GaAlN2 (Pmn2_1): adjusting biaxial strain in the (100) plane to reach a required density

Problem: determine the biaxial strain in the (100) plane that gives GaAlN2 (Pmn2_1) a density of 4.59 g/cm³ ± 0.02 g/cm³. Method: PBEsol, as run in VASP. Only the settings -3, -1.5, 0, +1.5 and +3 % can be computed.

A first calculation at 0 % gives 4.75 g/cm³. The current value is too high, and stretching a crystal usually lowers its density. Accordingly, +3 % is chosen next. It gives 4.55 g/cm³. Between 0 % and +3 % the value passes the target. The next run, at +1.5 %, yields 4.65 g/cm³. Neither +1.5 % nor +3 % gives a result within the tolerance, although these neighbouring settings bracket the target of 4.59 g/cm³. Of the two, +3 % is closer, with 4.55 g/cm³. Interpolating linearly between them gives about +2.4 % for the target.